Crystals of space group Pmma: selection by shear modulus

Among 11 crystals of space group Pmma, a crystal with a shear modulus of 43.3 GPa ± 6.0 GPa is sought. Candidates are calculated one by one with PET-OMat-S in UPET.

The volume per atom of each candidate, known from earlier calculations, is listed below.

| candidate | volume per atom (Å³) |
|---|---|
| MnCo2Ni | 10.973 |
| WMoN2 | 10.121 |
| TiCo4Mo | 12.102 |
| MnFe2Ni3 | 11.334 |
| SiSn | 27.701 |
| ThErAu2 | 25.085 |
| TaNbN2 | 10.835 |
| TiCo4W | 12.097 |
| FeNi2Pt | 12.425 |
| LiZnFe2As2 | 14.431 |
| Ni3PdSiGe | 12.554 |

The selection uses a trend seen in earlier results for crystals of space group Pmma: a larger volume per atom mostly comes with a lower shear modulus. First, Ni3PdSiGe is calculated, giving 57.2 GPa. This is too high, so a crystal with a larger volume per atom is next: LiZnFe2As2, with a volume per atom of 14.431 Å³. It gives 46.1 GPa. With a deviation from 43.3 GPa inside the tolerance, this crystal is the one sought.